## Search among crystals that contain gallium for a crystal with a set effective electron mass

It is to be found which of 12 crystals that contain gallium reaches an effective electron mass of 0.30 mₑ to within 0.02 mₑ. For this, revTPSS calculations in VASP 6.6.1 are run on one candidate at a time. The crystal structures had been relaxed with r2SCAN before these calculations were made.

Below, the candidates are listed together with their minimum direct gap, known from earlier calculations.

| candidate | structure | minimum direct gap (eV) |
|---|---|---|
| GaInCu2O4 | P2/m | 0.6 |
| ScGaIn2N4 | C2/m | 1.2 |
| Ga2In2GeO8 | C2/m | 1.7 |
| GaPbBO4 | Pnma | 3.4 |
| Al3GaCd2S8 | C2 | 2.8 |
| Al2Ga3InAs6 | Cm | 0.7 |
| Sc3GaO6 | R3 | 4.6 |
| SrGaBO4 | Pnma | 3.9 |
| Sc2GaIn2N5 | R-3m | 1.7 |
| Zn2AlGa3O8 | R-3m | 3.0 |
| ScGa2InO6 | P-3m1 | 2.4 |
| GaSnBO4 | Pnma | 3.2 |

In choosing candidates, use is made of earlier results for crystals that contain gallium, in which a larger effective electron mass was mostly found where the minimum direct gap was larger.

A first calculation was made for GaPbBO4, giving 0.71 mₑ.

The last result lies above the target, which points to a crystal with a smaller minimum direct gap. ScGa2InO6, at 2.4 eV, produces 0.29 mₑ.

The target of 0.30 mₑ is met by this crystal, so the search is ended here.